Here, PBEsol calculations in the unnamed plane-wave code locate the pressure that gives TiAl3 (I4/mmm) a basal-plane phonon-limited resistivity at 300 K of 8.92 μΩ cm to within 0.09 μΩ cm. Only the settings 0, 3, 6 and 9 GPa are available for this search.

At 0 GPa, the first calculation gives 9.65 μΩ cm.

The first result, from a setting at the end of the range, lies above the target. The remaining settings all lie on one side, and the search picks 3 GPa from them. This run returns 8.96 μΩ cm.

With this result inside the tolerance, the search concludes after two runs.